Among 12 crystals that contain indium, one with a mean nearest-neighbour distance of 2.4804 Å, within 0.0200 Å, is sought. Calculations use PET-OMat-S in UPET, one candidate per run.

Each candidate's mean atomic mass is known in advance:

```
candidate        structure  mean atomic mass (u)
GaIn5As5N               Cm                    86
InNiSn        half-Heusler                    97
In12CuAg2Au           Pmm2                   116
In4Ni                 Ccce                   104
In2Au3Pd2Ge3          P2/m                   125
GaInN2                Cmmm                    53
InCo2Ge            Heusler                    76
Ga2In2AsP3             R3m                    67
Li2AlInW4O16            C2                    48
AlIn3As4                Cm                    84
AlIn4As4P             Imm2                    82
GaIn2SbAs2            P3m1                    95
```

Among crystals that contain indium, a higher mean atomic mass has mostly gone with a larger mean nearest-neighbour distance in earlier results. The search uses this to choose candidates.

Starting with InCo2Ge, the calculated mean nearest-neighbour distance is 2.6272 Å. The value is too high. Ga2In2AsP3, whose mean atomic mass is lower at 67 u, gives 2.4807 Å. This is close enough to 2.4804 Å. The crystal sought has been found after two runs.